Ni3Ag2Sn2 (C2/m): steering its mean nearest-neighbour distance with the biaxial strain in the (001) plane

Calculations with MACE-MPA-0 in MACE 0.3.16 are used to find the biaxial strain in the (001) plane at which the mean nearest-neighbour distance of Ni3Ag2Sn2 (C2/m) comes to 2.572 Å, within 0.001 Å. The available runs cover -3.6, -2.4, -1.2 and 0 % and nothing in between.

At 0 %, the first calculation yields 2.593 Å. So far the result is too high, and stretching a crystal usually moves its atoms apart. That points the search toward -1.2 %, where the value becomes 2.586 Å. A linear estimate from the last two results points to about -3.6 %. We run the nearest available setting, -3.6 %, and get 2.572 Å. The value meets the target of 2.572 Å within the tolerance. The search is complete after three runs.